This section searches 9 crystals of space group Imm2 for a crystal with a Debye temperature of 337.2 K, allowing a deviation of 10.0 K. Calculations with PET-OMat-S in UPET 0.3.1 are carried out for one candidate after another. The table below lists the volume per atom of each candidate, taken from earlier calculations.

```
candidate  volume per atom (Å³)
Ga2InSb3                 32.059
TaNbSb2                  21.552
VMoSn2O8                 11.860
InB2Sb2As                21.418
Al3As2P                  22.602
Ga2InAsP2                23.531
TaNbBi2                  23.353
TaVC2                    10.474
TaNbAs2                  17.750
```

Earlier results for crystals of space group Imm2 show that those with a larger volume per atom mostly have a lower Debye temperature. This guides the choice of candidates. The first candidate is VMoSn2O8, whose Debye temperature comes out as 542.1 K. The value exceeds the target. The next choice is Al3As2P, which has a larger volume per atom of 22.602 Å³, and the calculation gives 420.1 K. From the last two results, a linear estimate puts the target at a volume per atom of about 29.901 Å³. The best match among the remaining candidates is Ga2InSb3, with 32.059 Å³. It gives 218.4 K. Because the last result is too low, the search moves to a crystal with a smaller volume per atom, namely Ga2InAsP2 (23.531 Å³). The result is 330.4 K. That result is within the tolerance, so this is the crystal that was sought.